Which share of Bi replaced by Sb gives BiI3 (R-3) the required lattice parameter a

The task is to find the share of Bi replaced by Sb at which the lattice parameter a of BiI3 (R-3) reaches 7.49 Å, within 0.01 Å. PBE+D3(BJ) calculations in VASP provide the answer. The setup permits calculations at 0, 25, 50, 75 and 100 % and at no other settings.

A first calculation at 75 % returns 7.42 Å.

With the value too low and only one run done, we test 100 % to find the direction. It returns 7.39 Å.

A straight line through the last two runs reaches the target at about 17 %. The nearest available setting is 25 %, which gives 7.49 Å.

That result meets the tolerance, and the search ends after three runs.